### Pressure needed for a given density in YSe (rock salt)

At what pressure does the density of YSe (rock salt) come to 6.12 g/cm³, within a tolerance of 0.01 g/cm³? Calculations with PBEsol in ABINIT are used to find out. Calculations for this entry are available only at 0, 0.5, 1 and 1.5 GPa.

Starting at 0 GPa, the calculation gives 6.05 g/cm³. So far the result is too low. It is known that pressure raises the density, so 1 GPa is the natural next step, and it gives 6.12 g/cm³. The value is close enough to the target of 6.12 g/cm³, which ends the search after two runs.